Search log for Cs3RbF4 (Cmmm): which strain along [100] under uniaxial stress gives a volume per atom of 26.073 Å³, with a tolerance of 0.010 Å³? Each point is a PET-MAD-S 1.6 calculation in UPET. Available settings for the runs: -1.5, -0.75, 0, +0.75 and +1.5 %, and no others.

Run 1, at 0 %, comes out at 25.996 Å³. Because stretching a crystal usually gives it more volume, a value that is too low means stepping toward +1.5 %. Result: 26.142 Å³. From the last two runs, a linear estimate gives roughly +0.79 %. The closest setting that can be run is +0.75 %, and it yields 26.073 Å³. That is within tolerance, so the search stops here.